**A screen of crystals that contain sulfur by band gap**

The question here is which of 9 crystals that contain sulfur reaches a band gap of 0.41 eV, give or take 0.10 eV. We calculated the band gap one candidate at a time, using LDA in ABINIT. The structures we used were relaxed beforehand with a different method, PBE. To guide the search, the table shows the known mean atomic mass of each candidate.

```
candidate  structure  mean atomic mass (u)
AgBS2            R3m                 45.70
Au2S3           Fdd2                 98.02
LiBS2            R3m                 20.47
Mg3Se2S        I-4m2                 43.82
LiYSO           P3m1                 35.98
Cd3Se2S        I-4m2                 87.87
SrPbS2O6          Pm                 45.49
TiSiSN2           Cm                 27.21
Sn2SN2      P6_3/mmc                 59.50
```

Among crystals that contain sulfur, earlier results show that a smaller band gap is mostly found where the mean atomic mass is higher. This guided our choice. The first candidate is LiYSO, and its band gap comes out as 1.99 eV. Since this is too high, the next candidate should have a higher mean atomic mass. We chose Sn2SN2 (59.50 u) and got 0.00 eV. Following a straight line through the last two points, the target should be at a mean atomic mass of roughly 54.65 u. AgBS2 (45.70 u) is the closest remaining candidate, and it gives 0.46 eV. Since this is within the tolerance of the target, we can stop here.